# Screening crystals that contain nickel for a target density

I search 11 crystals that contain nickel for a density of 8.19 g/cm³, within 0.30 g/cm³. Each candidate gets its own r2SCAN calculation in VASP.

For each candidate, the mean atomic mass is already known. The table gives it.

```json
[
  {"candidate": "NiCuPd2Sn4 (C2/m)", "mean atomic mass (u)": 101.24},
  {"candidate": "Ni2Pt2SiGe3 (Pm)", "mean atomic mass (u)": 94.19},
  {"candidate": "MnNi9PdPt (P4mm)", "mean atomic mass (u)": 73.72},
  {"candidate": "TmNiBi (half-Heusler)", "mean atomic mass (u)": 145.53},
  {"candidate": "Mn4Fe8Co3Ni (I4mm)", "mean atomic mass (u)": 56.38},
  {"candidate": "ZrHfCoNi3Si4 (P2)", "mean atomic mass (u)": 61.71},
  {"candidate": "ScNiBi (half-Heusler)", "mean atomic mass (u)": 104.21},
  {"candidate": "NiPtRu2 (P4mm)", "mean atomic mass (u)": 113.98},
  {"candidate": "ZnNiSn2 (P-3m1)", "mean atomic mass (u)": 90.37},
  {"candidate": "InNi2Cu (P-6m2)", "mean atomic mass (u)": 73.94},
  {"candidate": "CoNiPt2 (P3m1)", "mean atomic mass (u)": 126.95}
]
```

For crystals that contain nickel, earlier results show the mean atomic mass and the density mostly rising together. I use this to pick the next candidate.

For TmNiBi, the first candidate, the density comes out at 10.86 g/cm³.

Since the result lies above the target, I pick NiPtRu2, whose mean atomic mass is lower at 113.98 u. It gives 14.26 g/cm³.

With NiPtRu2, the result gets worse instead of better, so the mean atomic mass does not settle everything. Since the result lies above the target, I pick Mn4Fe8Co3Ni, whose mean atomic mass is lower at 56.38 u. It gives 7.76 g/cm³.

Going by a straight line through the last two results, the target lies near a mean atomic mass of 60.19 u. The closest remaining candidate is ZrHfCoNi3Si4, at 61.71 u, which gives 7.63 g/cm³.

ZrHfCoNi3Si4 breaks the rule of thumb and lands further from the target. The mean atomic mass is only part of it. Since the result lies below the target, I pick InNi2Cu, whose mean atomic mass is higher at 73.94 u. It gives 8.15 g/cm³.

This lies within the tolerance, so the search ends with this crystal after five runs.